Which of 13 crystals of space group Fd-3m has a mean nearest-neighbour distance of 2.0910 Å, within 0.0200 Å? The mean nearest-neighbour distance is calculated with r2SCAN in VASP, one candidate at a time. Known values of the mean atomic mass for all candidates:

| candidate | mean atomic mass (u) |
|---|---|
| Os2As2O7 | 58 |
| Si3As4 | 55 |
| VO2 | 28 |
| AgPO3 | 37 |
| NaTaO3 | 50 |
| VW | 117 |
| GaH3 | 18 |
| Sn2Sb2O7 | 54 |
| Ru2Bi2O7 | 67 |
| MnO2 | 29 |
| AuO2 | 76 |
| Sc2Os2O7 | 53 |
| Y2Ru2O7 | 45 |

For crystals of space group Fd-3m, earlier results link a higher mean atomic mass to a larger mean nearest-neighbour distance in most cases. The choice of the next candidate follows this trend.

For the first candidate, Y2Ru2O7, the mean nearest-neighbour distance comes out as 2.0565 Å. Too low, so the search moves to a higher mean atomic mass. The choice is Sc2Os2O7, with 53 u, which gives 2.0427 Å. This goes against the rule of thumb: the value for Sc2Os2O7 lies further from the target. Other factors besides the mean atomic mass play a part. To raise the result, a crystal with a higher mean atomic mass is taken: Os2As2O7 (58 u). Its result is 2.0151 Å. For Os2As2O7, the result moved the wrong way. The mean atomic mass is therefore not the only guide. Since the value lies below the target, Ru2Bi2O7 is chosen next for its higher mean atomic mass of 67 u. It yields 2.0558 Å. A straight line through the two latest results gives about 75 u for the mean atomic mass. The nearest candidate left, AuO2 at 76 u, gives 2.1009 Å. The result lies within the tolerance, so this crystal is the one sought. The search took five runs.